The target was a change in volume per atom of -2.7 %, within 0.3 %, among 12 point defects in crystals that contain selenium. Each candidate was calculated separately with SevenNet-l3i5+D3(BJ) in SevenNet.

Before the search, the distance to the site's neighbours of each candidate was known from earlier calculations. The values were these.

| candidate | crystal structure | defect | mean distance to neighbours (Å) |
|---|---|---|---|
| MoSe2 | P6_3/mmc | 25% Ca | 2.900 |
| Sn4Se5S3 | Pm | As-doped, cell of 24 atoms | 2.720 |
| W4Te3Se5 | P3m1 | I-doped, cell of 36 atoms | 2.724 |
| Mo2Se3S | P3m1 | Bi-doped, cell of 24 atoms | 2.771 |
| W2Mo2Se3S5 | P3m1 | Cl-doped, cell of 36 atoms | 2.492 |
| TaInSe2S2 | Pm | Sn-doped, cell of 24 atoms | 2.643 |
| WMoSe2S2 | P3m1 | Nb-doped, cell of 24 atoms | 2.508 |
| Ag2HgSiTe2Se2 | C2 | Cu-doped, cell of 32 atoms | 2.522 |
| Zn2SeS | R3m | As-doped, cell of 28 atoms | 2.358 |
| Mo2Te3Se | P3m1 | Br-doped, cell of 24 atoms | 2.631 |
| BaGa4Se7 | Pc | I-doped, cell of 24 atoms | 2.774 |
| WMoTeSe3 | P3m1 | Br-doped, cell of 24 atoms | 2.604 |

For point defects in crystals that contain selenium, earlier results showed that the change in volume per atom was mostly larger where the distance to the site's neighbours was larger. The search made use of this.

1. First, I-doped W4Te3Se5 was calculated, giving 0.6 %.
2. This was too high, so a crystal with a smaller distance to the site's neighbours came next: Cu-doped Ag2HgSiTe2Se2, with 2.522 Å. It gave -2.6 %.

With this result, the crystal that had been sought was found after two runs.